Among 10 films that contain tellurium, one with an electron affinity of 4.114 eV is wanted. Results within 0.040 eV count as a match. The electron affinity comes from r2SCAN+rVV10 calculations in VASP, done for one candidate after another. A relaxation with PBE was done first. The calculations here use the resulting structures.

The next table shows one value per candidate. It is the band gap, taken from earlier calculations.

| candidate | crystal structure | film | band gap (eV) |
|---|---|---|---|
| CdTe(10-10) | wurtzite | 16.2 Å | 1.449 |
| Ge2Sb2Te5(010) | Cm | 12.2 Å | 0.583 |
| PbTe(001) | rock salt | 13.1 Å | 1.401 |
| GeSnTeSe(11-20) | R3m | 19.1 Å | 0.617 |
| Zn4TeSe2S(11-20) | P3m1 | 8.2 Å | 2.309 |
| BaTe(110) | rock salt | 12.5 Å | 1.515 |
| Tl2CdSnTe4(100) | I-42m | 13.0 Å | 1.095 |
| Mg2BeCd2Te5(11-20) | R3m | 4.5 Å | 2.875 |
| Pb5TeS4(110) | C2/m | 8.2 Å | 1.387 |
| MgZnTe2(11-20) | P3m1 | 11.2 Å | 2.538 |

We use a trend to guide the search. For films that contain tellurium, earlier results link a larger band gap to a smaller electron affinity in most cases.

I started with Pb5TeS4(110). The calculation gives 3.446 eV. This result is too low. So the next candidate should have a smaller band gap. I chose Ge2Sb2Te5(010), with a band gap of 0.583 eV. It gives 4.123 eV. The result lies within the tolerance. This crystal is the answer, found after two runs.